The question is which biaxial strain in the (0001) plane gives HfSeS (P3m1) a density of 7.10 g/cm³, with a tolerance of 0.01 g/cm³. Runs with LDA in VASP 6.6.1 settle it. The calculations cover only the settings 0, +0.5, +1 and +1.5 %.

We start the search at 0 %, which gives 7.27 g/cm³.

The value so far is too high. Since stretching a crystal usually lowers its density, the next run moves to +1 %, which gives 7.16 g/cm³.

A linear estimate from the last two runs places the target near +1.55 %. We run at +1.5 %, the closest available setting, and obtain 7.10 g/cm³.

This meets the target 7.10 g/cm³ within the tolerance and ends the search after three runs.

The runs discussed so far are summarised in the following table, in chronological order.

```
strain (%)	density (g/cm³)
0	7.27
1	7.16
1.5	7.10
```